The aim here is to find the biaxial strain in the (001) plane at which Pb3SeS2 (I4/mmm) has a mean nearest-neighbour distance of 2.9937 Å, give or take 0.0005 Å, using calculations with PBE in VASP 6.6.1. Any answer has to come from a short list, since runs are available at 0, +0.8, +1.6 and +2.4 % and nowhere in between.

A first calculation at 0 % comes out at 2.9950 Å. The search began at an extreme setting, and the result came out too high. That leaves settings on one side only. Trying +1.6 % next gives 2.9921 Å. Drawing a straight line through the two most recent results puts the target near +0.72 %. We run at +0.8 %, the closest setting on offer, and get 2.9937 Å. That lies within the tolerance, and no further runs are needed.